# Locating a target in-plane stress for Hf6CoBi2 (P-62m) by scanning the biaxial strain in the (0001) plane

Using VASP at the PBE level, we search for the biaxial strain in the (0001) plane that brings the in-plane stress of Hf6CoBi2 (P-62m) to -3.289 GPa within 0.600 GPa. We considered exclusively the values -3, -1.5, +1.5 and +3 %.

We start at +1.5 % and obtain 2.994 GPa.

The value so far is too high. Since more stretching needs more tensile stress, the next run uses -1.5 % and gives -3.198 GPa. Since this matches the target of -3.289 GPa within the tolerance, no further runs are needed.